To establish the strain along [0001] under uniaxial stress at which the mean nearest-neighbour distance of GeC (R-3m) equaled 1.7840 Å to within 0.0008 Å, a series of PET-OMAD-S calculations was run in UPET. Only the settings -1.2, 0, +1.2 and +2.4 % were available for the calculations.

The starting point was 0 %, with a result of 1.7731 Å.

The next step followed from the fact that stretching a crystal usually moves its atoms apart. Given that the value so far was too low, +1.2 % was evaluated and produced 1.7801 Å.

A straight line through the last two runs reached the target at about +1.9 %. The nearest available setting, +2.4 %, gave 1.7836 Å.

The target of 1.7840 Å was thus met within the tolerance, and no further runs were made.

The runs were performed in the sequence given in the following table.

\begin{tabular}{lr}
\hline
strain (\%) & mean nearest-neighbour distance (Å) \\
\hline
0 & 1.7731 \\
1.2 & 1.7801 \\
2.4 & 1.7836 \\
\hline
\end{tabular}